The search covers 14 crystals of space group Cm that contain arsenic and stops at one whose band gap is 0.92 eV, within 0.06 eV. Calculations use PBEsol+D3(BJ) in GPAW, one candidate per run. The crystal structures were relaxed beforehand with a different method, r2SCAN. Already known for every candidate is the mean atomic mass, listed here:

```
candidate	mean atomic mass (u)
Al6AsP5	32.64
Ga3InAsP3	61.48
GaInAsP	72.61
Al3In3As5P	69.25
Al3SbAs2	58.76
AlInAsP	61.92
In3SbAs2	102.68
AlInAs2	72.91
GaIn5Sb5As	110.63
Ga3SbAs2	80.13
B6AsP5	24.55
AlGaIn4As6	83.79
Ga2SbAs2P	73.67
Al3In3AsP5	54.60
```

In crystals of space group Cm that contain arsenic, the band gap is mostly smaller when the mean atomic mass is higher, as earlier results show. The search uses this trend to pick candidates. The first run, for Ga3SbAs2, yields a band gap of 0.00 eV. The result lies below the target. Next is Al6AsP5, whose mean atomic mass of 32.64 u is lower, and the calculation gives 1.40 eV. The last two results define a straight line that meets the target at a mean atomic mass of about 48.92 u. The nearest remaining candidate, Al3In3AsP5 at 54.60 u, yields 1.42 eV. The rule of thumb fails for Al3In3AsP5, whose result is further from the target. Other factors besides mean atomic mass play a part, and the search continues. To lower the result, the search moves to a higher mean atomic mass, choosing Ga2SbAs2P (73.67 u). Its result is 0.00 eV. From the last two results, a linear estimate puts the target at about 61.31 u in mean atomic mass. Among those left, Ga3InAsP3 is nearest at 61.48 u, and its result is 0.91 eV. That is within the tolerance, which ends the search with this crystal.